The question considered is which biaxial strain in the (001) plane brings the band gap of K2SiF6 (Fm-3m) to 8.597 eV, with a tolerance of 0.009 eV. It is answered by r2SCAN calculations in the unnamed code. Results exist for the settings 0, +0.75, +1.5 and +2.25 % only. Intermediate settings were not computed.

A first calculation at +2.25 % gives 8.428 eV. A value that is too low at the outermost setting leaves only one direction open. This was the outcome of the first run, and the search continued with +0.75 %, which gave 8.544 eV. A straight line through the last two runs reaches the target at about +0.06 %. The nearest available setting is 0 %, which gives 8.602 eV. As the result falls within the tolerance, the search is complete.